At which biaxial strain in the (100) plane does the band gap of Ag2SO4 (Fddd) come to 2.99 eV, within 0.01 eV? Calculations with HSE06@PBE in GPAW answer this. Structures were not relaxed with the method used here but earlier, with r2SCAN. The settings that can be run are -3, -2, -1 and 0 %, and nothing in between.

We start at 0 % and obtain 2.94 eV.

Since the starting setting was an extreme one and its result came out too low, the search can only move in one direction. Trying −2 % gives 3.04 eV.

Next, a linear estimate from the last two runs gives about −1.0 %, so the run is made at −1 %. It gives 2.99 eV.

With this, the result is within the tolerance and we stop after three runs.